### Finding a crystal with a given maximum zone-centre phonon frequency without LO shift among crystals of three elements

Among 10 crystals of three elements, we looked for a crystal whose maximum zone-centre phonon frequency without LO shift came to 377 cm⁻¹, to within 30 cm⁻¹, running PBEsol in VASP 6.6.1 for one candidate at a time. Here is the mean nearest-neighbour distance for each candidate, as known from earlier calculations.

```
candidate          mean nearest-neighbour distance (Å)
CaCd2Sb2 (P-3m1)                                 2.931
Ca2BiCl (P3m1)                                   2.883
BaTeSe (Fmmm)                                    2.885
PdPtSi (I-4m2)                                   2.454
Si4GeC5 (P3m1)                                   1.893
ZrFe2Si2 (I4/mmm)                                2.359
Ce2SnO6 (P-3m1)                                  2.252
MoSbN (P4/nmm)                                   2.112
Sc2Si2O7 (C2/m)                                  1.715
AlCu2Au (Heusler)                                2.602
```

The choice was guided by earlier results for crystals of three elements, where those with a larger mean nearest-neighbour distance mostly had a lower maximum zone-centre phonon frequency without LO shift.

1. First up was Si4GeC5. Its maximum zone-centre phonon frequency without LO shift was 910 cm⁻¹.
2. To bring the value down, the next pick had a larger mean nearest-neighbour distance. It was AlCu2Au, whose mean nearest-neighbour distance was 2.602 Å, and the result was 241 cm⁻¹.
3. The linear estimate from the last two results gave a mean nearest-neighbour distance of about 2.458 Å for the target. Nearest among the rest was PdPtSi, at 2.454 Å, with a result of 335 cm⁻¹.
4. A straight line through the last two results put the target at a mean nearest-neighbour distance of about 2.388 Å. Of the crystals left, ZrFe2Si2 came nearest, with 2.359 Å, and it gave 468 cm⁻¹.

Here is how this one ended. We were aiming for 377 cm⁻¹, and by then the results and the search rule had narrowed the mean nearest-neighbour distance to the range from 2.359 Å to 2.454 Å. None of the candidates still untried fell inside it, so the search stopped. The closest value came from PdPtSi, with 335 cm⁻¹.